We sought the biaxial strain in the (0001) plane at which the band gap of BN (P-6m2) reaches 4.36 eV within 0.01 eV, using LDA calculations in CP2K 2026.2. Calculations are available only at the following settings: -2.4, -1.6, -0.8 and 0 %.

The first setting, 0 %, gives a value of 4.24 eV.

A value below the target at the limiting setting restricted the search to the settings on the opposite side. Accordingly, -0.8 % was chosen for the second run, and it gave 4.28 eV.

The straight line through the last two points meets the target at roughly -2.40 %. We therefore ran -2.4 %, the nearest available setting, and obtained 4.36 eV.

With the target of 4.36 eV reproduced within the tolerance, the search is complete.